## The formation energy of HfTi2Nb3N6 (C2/m) as a function of the share of N replaced by C

At which share of N replaced by C does the formation energy of HfTi2Nb3N6 (C2/m) come to -1.31 eV/atom, within 0.03 eV/atom? This question is answered here with MACE-MPA-0 calculations in MACE 0.3.16. Only the settings 0, 16.7, 50, 83.3 and 100 % were available for the runs.

At 100 %, the first calculation gives -0.75 eV/atom.

Run one used an end setting and came out too high. That leaves settings on one side only. Next is 50 %, which gives -1.13 eV/atom.

The last two runs give a straight line that meets the target at roughly 26 %, and the run at the closest available setting, 16.7 %, gives -1.31 eV/atom.

This meets the target of -1.31 eV/atom within the tolerance, which brought the search to an end.